**Data on Cu (hcp): density versus pressure**

Calculations with PBE in Quantum ESPRESSO 7.5 were used to determine at which pressure the density of Cu (hcp) comes to 9.06 g/cm³, within 0.02 g/cm³. Runs are available at 0, 3, 6 and 9 GPa and at no other settings, which means the setting in question can only be one of these.

At 0 GPa, the first value obtained is 8.89 g/cm³. It is known that pressure raises the density. With the current value too low, this pointed the search toward 6 GPa, and the run there gave 9.20 g/cm³. A linear estimate from the last two results places the target near 3.3 GPa. The closest setting available is 3 GPa, where the value is 9.06 g/cm³. This lies within the tolerance, so the search ends here after three runs.